At which pressure does the mean nearest-neighbour distance of MnGeO3 (R-3) come to 1.893 Å, within 0.003 Å? Calculations with SevenNet-l3i5 in SevenNet 0.13.0 answer this. Results are available for 0, 5, 10, 15 and 20 GPa, and nowhere in between.

Starting at 10 GPa gives a value of 1.917 Å. It is known that pressure usually brings the atoms closer together. With the current value too high, the next setting is 15 GPa, and it gives 1.905 Å. By a linear estimate from the last two runs, the target lies at about 20.0 GPa. Running at 20 GPa, the nearest available setting, gives 1.893 Å. That result is close enough to 1.893 Å, and the search stops after three runs.